### Which of the crystals of three elements comes closest to a target effective electron mass

Which of these 14 crystals of three elements has an effective electron mass of 0.364 mₑ, give or take 0.010 mₑ? One candidate at a time, LDA calculations in CP2K 2026.2 answer that.

Earlier calculations give the minimum direct gap of every candidate, listed below.

```
candidate         structure  minimum direct gap (eV)
GaInS2                 P3m1                     0.82
RbCaBr3    cubic perovskite                     4.22
AlInS3             P6_3/mmc                     1.12
Ge2SnN4              P2_1/m                     1.74
AlInP2                  R3m                     1.53
NaMgAs               P4/nmm                     0.99
ScInO3                 P3m1                     2.28
Zn2Cd5S7                R3m                     0.97
ZnPbSe2                P3m1                     1.16
Zr2SN2             P6_3/mmc                     1.56
Y2In5N7                R-3m                     0.93
GaCuO2             P6_3/mmc                     1.78
AlGa4As5                I-4                     0.76
MoAsF                   R3m                     1.38
```

Earlier results for crystals of three elements show that those with a larger minimum direct gap mostly have a larger effective electron mass, which helps guide the choice. A first run on AlInS3 yields 0.140 mₑ. That is too low, so a crystal with a larger minimum direct gap comes next: ScInO3, whose minimum direct gap is 2.28 eV. It gives 0.364 mₑ. Close enough: this is the crystal that was wanted.